Which of 15 crystals of two elements has a maximum zone-centre phonon frequency without LO shift of 735 cm⁻¹, within 20 cm⁻¹? This is found by calculations with MACE-MPA-0 in MACE 0.3.16, one candidate at a time. For each candidate, mean nearest-neighbour distance has already been calculated. The results are given in the table.

| candidate | mean nearest-neighbour distance (Å) |
|---|---|
| Ru2C3 (P6_3/mmc) | 1.884 |
| PtRu (P4/mmm) | 2.743 |
| TiNi2 (cubic Laves) | 2.514 |
| ScIn3 (Cu3Au type) | 3.207 |
| Zr8O13 (R-3) | 2.094 |
| SnC (zinc blende) | 2.185 |
| Au3Pd (I4/mmm) | 2.899 |
| AlW2 (Fmmm) | 2.658 |
| Co4B3 (C2/c) | 1.964 |
| FePd4 (R-3m) | 2.683 |
| Al7Rh (Pmmm) | 2.693 |
| Ni3Ru4 (I4/mmm) | 2.590 |
| Co7Rh (Amm2) | 2.464 |
| CdCo (P6/mmm) | 2.628 |
| TaC (WC type) | 2.275 |

Among crystals of two elements, a larger mean nearest-neighbour distance has mostly been found together with a lower maximum zone-centre phonon frequency without LO shift. The choice of candidates is guided by this.

1. First, TiNi2 is calculated. The result is 388 cm⁻¹.
2. Too low a value is found. Next comes Ru2C3, whose mean nearest-neighbour distance is smaller, at 1.884 Å. The result is 829 cm⁻¹.
3. A straight line through the last two results puts the target at a mean nearest-neighbour distance of about 2.018 Å. Of the crystals left, Co4B3 comes nearest, with 1.964 Å. It gives 722 cm⁻¹.

This crystal meets the requirement. The search is finished after three runs.